Which of the crystals of four elements has the wanted effective hole mass

One of 10 crystals of four elements is to be found whose effective hole mass is 0.39 mₑ, to within 0.06 mₑ. LDA calculations in FLEUR treat one candidate at a time. Before these calculations, each structure was relaxed with r2SCAN.

From earlier calculations, the candidates have the following minimum direct gaps:

<table>
<tr><th>candidate</th><th>minimum direct gap (eV)</th></tr>
<tr><td>Ti2SnPbO6 (P4/mmm)</td><td>1.049</td></tr>
<tr><td>SrTiAl2O6 (P4/mmm)</td><td>0.863</td></tr>
<tr><td>Ba2ZrSnO6 (P4/mmm)</td><td>2.490</td></tr>
<tr><td>AlInCu2O4 (P2/m)</td><td>1.177</td></tr>
<tr><td>ZnAlAsSe (R3m)</td><td>1.208</td></tr>
<tr><td>LiLuRhSb (F-43m)</td><td>0.744</td></tr>
<tr><td>LaLuSc2O6 (P-3m1)</td><td>3.000</td></tr>
<tr><td>SrHfAl2O6 (P4/mmm)</td><td>2.710</td></tr>
<tr><td>Sc2AlIn3N6 (C2/m)</td><td>2.346</td></tr>
<tr><td>Ge3TeSeS (P3m1)</td><td>0.628</td></tr>
</table>

The choice uses a trend from earlier results for crystals of four elements: where the minimum direct gap is larger, the effective hole mass is mostly larger. For SrTiAl2O6, the first candidate, the effective hole mass is 0.62 mₑ. The value exceeds the target, so the choice moves to a smaller minimum direct gap. Ge3TeSeS (0.628 eV) gives 0.43 mₑ. The search is over: this is the crystal sought. Total: two runs.